Finding the pressure that gives Pt2Si (I4/mmm) the wanted volume per atom

At which pressure does the volume per atom of Pt2Si (I4/mmm) reach 15.733 Å³, within 0.030 Å³? We answered this with calculations using optB88-vdW in CP2K 2026.2. The available runs are restricted to 0, 2.5, 5 and 7.5 GPa, and intermediate settings were not computed.

Starting at 0 GPa, we obtain 15.934 Å³. Given that pressure lowers the volume per atom, a value that is too high points toward 5 GPa, and the run there gave 15.561 Å³.

From a straight line through the two latest points, the target should lie at about 2.7 GPa. The closest setting, 2.5 GPa, gives 15.741 Å³. This is within the tolerance, which ends the search after three runs.